Calculations with PBEsol in VASP are used to find the share of Rh replaced by Pt at which the density of Ni2Rh3Ru (C2/m) comes to 15.112 g/cm³, within 0.300 g/cm³. For this question the available settings are 0, 33.3, 66.7 and 100 %. No other values can be computed.

A first run is made at 0 %. It gives 11.610 g/cm³. The search began at the edge of the available settings, where the result came out too low. This leaves one direction open, and the run with 33.3 % gives 13.389 g/cm³. A linear estimate from the last two results places the target near 66 %, so the next run is at 66.7 %, the closest setting. It gives 15.060 g/cm³. This is close enough to the target to fall within the tolerance, and the search finishes with three runs.